**Looking through crystals that contain manganese for the right formation energy**

The question was which of 10 crystals that contain manganese has a formation energy of -2.5405 eV/atom, within 0.1000 eV/atom. I calculated the formation energy one candidate at a time with PBEsol in VASP 6.6.1. Here are the known values of the mean atomic mass for all the candidates.

```
candidate              mean atomic mass (u)
K2MnF6 (Fm-3m)                         27.5
LiMn2InO4 (Pmm2)                       37.0
MnWB2 (Amm2)                           65.1
BaNbMnBi2 (I-4m2)                     140.6
MnCrSeS (P3m1)                         54.5
MnFe4Co3 (Pm)                          56.9
MnAlCoCu (P4mm)                        51.1
Mn2ZnO4 (I4_1/amd)                     34.2
MnSbO3 (P6_3/mmc)                      44.9
Ti2MnAl2FeCu2 (P-4m2)                  48.4
```

Earlier results for crystals that contain manganese show that those with a higher mean atomic mass mostly have a higher formation energy as well, so I used that to guide the choice. Starting with Ti2MnAl2FeCu2, I got a formation energy of -0.2759 eV/atom. Since the result was too high, I moved to a crystal with a lower mean atomic mass, K2MnF6 (27.5 u), and got -2.7093 eV/atom. The last two results, joined by a straight line, point to a mean atomic mass of about 28.9 u. Among those left, Mn2ZnO4 is closest with 34.2 u. Its result was -1.6517 eV/atom. Unfortunately, the search ended without finding it. What the results and the search rule point to is a mean atomic mass between 27.5 u and 34.2 u, and there is no untested candidate left in that range. The closest value was that of K2MnF6, at -2.7093 eV/atom.